## Screening crystals of space group C2/m by Debye temperature

We search 10 crystals of space group C2/m for a Debye temperature of 359.4 K, within 10.0 K. Each candidate is calculated in turn with PBEsol in the unnamed plane-wave code. Earlier calculations provide the mean nearest-neighbour distance for all candidates. They are listed here.

| candidate | mean nearest-neighbour distance (Å) |
|---|---|
| Ce3TiO8 | 2.1796 |
| Na3Y2ScO6 | 2.2404 |
| Sc2Se3 | 2.6189 |
| YSc2In2N5 | 2.2634 |
| Ru3OsSb8 | 2.6188 |
| Nb2Mo3 | 2.7300 |
| RbK5F6 | 2.6355 |
| Ca2Mg4Te3S3 | 2.7045 |
| Mo6C5 | 2.0738 |
| SrTaNO2 | 2.1177 |

Earlier results for crystals of space group C2/m show that those with a larger mean nearest-neighbour distance mostly have a lower Debye temperature. This guides the choice.

1. The first candidate is Ce3TiO8. Its Debye temperature comes out at 378.9 K.
2. Too high. Next is Na3Y2ScO6, whose mean nearest-neighbour distance is larger at 2.2404 Å. The result is 535.6 K.
3. This goes against the rule of thumb: Na3Y2ScO6 moved the value away from the target. So the mean nearest-neighbour distance alone does not decide it. We continue. To bring the value down, a crystal with a larger mean nearest-neighbour distance is chosen. This is RbK5F6 (2.6355 Å), which gives 305.2 K.
4. A straight line through the last two results puts the target at a mean nearest-neighbour distance of about 2.5426 Å. Of those left, Ru3OsSb8 is nearest, with 2.6188 Å. It gives 359.0 K.

That is within the tolerance, so this crystal is the one sought. The search took four runs.